We want the strain along [111] under uniaxial stress at which GaP (zinc blende) has a mean nearest-neighbour distance of 2.349 Å, to within 0.001 Å. The runs below use r2SCAN in VASP. Keep in mind that the calculations are available at -0.75, 0, +0.75 and +1.5 % and at no other settings.

A first calculation at 0 % returns 2.359 Å. At this point the result is too high. It is known that stretching a crystal usually moves its atoms apart. Following that, the next run uses −0.75 %, and the value there is 2.349 Å. That result is close enough to the target, and the search ends.